For Ge3N4 (Fd-3m), I searched for the strain along [001] under uniaxial stress that gives a mean nearest-neighbour distance of 1.914 Å within 0.001 Å, using PET-OMAD-S in UPET. The setting can only take the values -1.5, 0, +1.5 and +3 %.

First run, at 0 %: 1.923 Å. The last value is too high, and stretching a crystal usually moves its atoms apart. The next setting is therefore -1.5 %, with a result of 1.914 Å. The target was 1.914 Å, and this result is within the tolerance, which ends the search.